# Searching films that contain nickel for a wanted net spin moment per atom

The goal is to find, among 11 films that contain nickel, one with a net spin moment per atom of 1.06 μB to within 0.06 μB. We compute the net spin moment per atom candidate by candidate, using PBEsol in GPAW. Before any of these calculations, the crystal structures had been relaxed with PBE, which is another method.

From earlier calculations we already know the density of states near the Fermi level of each candidate:

| candidate | crystal structure | film | DOS within 0.2 eV of the Fermi level (states/eV per atom) |
|---|---|---|---|
| Al2CoNi(110) | P4/mmm | 8.2 Å | 0.57 |
| ZnFeNi2(110) | – | 8 Å, Fe at the surface | 0.71 |
| Ni3CuPt2(110) | – | 12 Å, Cu at the surface | 1.52 |
| FeNiCuO3(001) | – | 13 Å, Cu at the surface | 0.54 |
| Fe2NiO3(001) | – | 13 Å, Fe at the surface | 0.73 |
| Ni2WMo(001) | – | 11 Å, W at the surface | 1.55 |
| FeNi6Pt(111) | – | 8 Å, Fe at the surface | 1.41 |
| Ni3Pt(111) | – | 8 Å, Pt at the surface | 1.72 |
| Mn2NiAu(110) | P4/mmm | 8.3 Å | 0.53 |
| Ni2Au3(111) | – | 12 Å, Ni at the surface | 1.55 |
| NiPt(110) | – | 12 Å, Pt at the surface | 1.56 |

So for films that contain nickel, earlier results say the density of states near the Fermi level and the net spin moment per atom mostly move in opposite directions. A higher density of states near the Fermi level tends to mean a smaller net spin moment per atom, and we pick on that basis.

1. The first candidate is Al2CoNi(110), and it gives 0.03 μB.
2. The result lies below the target. The next candidate therefore has a lower density of states near the Fermi level, namely Mn2NiAu(110) at 0.53 states/eV per atom, and gives 2.14 μB.
3. The value is too high. A crystal with a higher density of states near the Fermi level is taken next, FeNiCuO3(001) (0.54 states/eV per atom), and gives 1.05 μB.

So the search is over, since this crystal is the one being looked for.